### Finding the pressure that gives TaB2 (P6/mmm) its wanted volume per atom

At which pressure does the volume per atom of TaB2 (P6/mmm) reach 8.956 Å³, within 0.008 Å³? Calculations with SCAN in GPAW 26.7.0 answer this. Only the settings 0, 2, 4 and 6 GPa are available for a run, and the search stays within them.

The first run, at 0 GPa, gives 9.008 Å³.

At this point the value is too high. The next run uses 2 GPa, because pressure lowers the volume per atom, and it gives 8.957 Å³.

This meets the target of 8.956 Å³ within the tolerance, after two runs in total.